### Progress on matching a set band gap among crystals of two elements

Using PBE0@PBE in GPAW 26.7.0, we searched among 11 crystals of two elements for one whose band gap is 2.81 eV, allowing a deviation of 0.20 eV, and calculated the candidates one by one. The structures used here were relaxed beforehand with rVV10. Below, each candidate appears with its mean atomic mass, which was available from the outset.

\begin{tabular}{lr}
\hline
candidate & mean atomic mass (u) \\
\hline
GeS (Pnma) & 52.3 \\
MoTe2 (P6\_3/mmc) & 117.0 \\
BN (rock salt) & 12.4 \\
MoSe2 (P6\_3/mmc) & 84.6 \\
SnS2 (CdI2 type) & 60.9 \\
MoTe2 (R3m) & 117.0 \\
WTe2 (R3m) & 146.3 \\
BN (P6\_3/mmc) & 12.4 \\
BN (P-6m2) & 12.4 \\
BN (R3m) & 12.4 \\
MoS2 (P6\_3/mmc) & 53.4 \\
\hline
\end{tabular}

Earlier results for crystals of two elements show that those with a higher mean atomic mass mostly have a smaller band gap, and this was used to guide the choice of candidates.

The first candidate was WTe2, whose band gap came out as 1.89 eV. This is too low, so we turned next to a crystal with a lower mean atomic mass, namely MoTe2 (P6_3/mmc), whose mean atomic mass is 117.0 u. It gave 1.72 eV. The value for MoTe2 (P6_3/mmc) went the wrong way, contrary to the rule we had assumed, so other influences besides the mean atomic mass must play a part. We kept searching. As that fell short of the target, MoSe2 followed, a crystal with a lower mean atomic mass (84.6 u), and it gave 1.94 eV. Since the value lay below the target, the next candidate was SnS2, which has a lower mean atomic mass of 60.9 u, and its calculation returned 2.57 eV. A linear estimate from the latest two points places the target at a mean atomic mass of about 51.9 u, and GeS, whose mean atomic mass of 52.3 u is closest among those left, gave 2.62 eV. That matches the target of 2.81 eV, and the search was complete.